At which biaxial strain in the (010) plane does the volume per atom of CoNiPt2Si4 (Pm) reach 13.271 Å³, within 0.010 Å³? MACE-MPA-0 calculations in MACE are used to find out. Runs are available only at -3, -2, -1 and 0 %.

The search starts at 0 %, where the value is 13.553 Å³. The last result is too high. Given that stretching a crystal usually gives it more volume, the search continues with −2 %. The result there is 13.367 Å³.

A straight line through the last two runs reaches the target at about −3.0 %. The nearest available setting, −3 %, gives 13.271 Å³. This is within the tolerance, and the search ends.